Target transverse strain of VWCN (R3m) and the corresponding strain along [0001] under uniaxial stress

We require the strain along [0001] under uniaxial stress that brings the transverse strain of VWCN (R3m) to -0.411 % (tolerance 0.050 %). Runs were made with VASP at the PW91 level. The settings that can be calculated are -2, -1, +1 and +2 %. Values in between cannot be run.

At -1 % the result is 0.236 %. The result stands too high, and a crystal that is stretched in one direction usually shrinks across it. On that basis +2 % is chosen next and gives -0.443 %. That lies within tolerance, and no further runs are needed.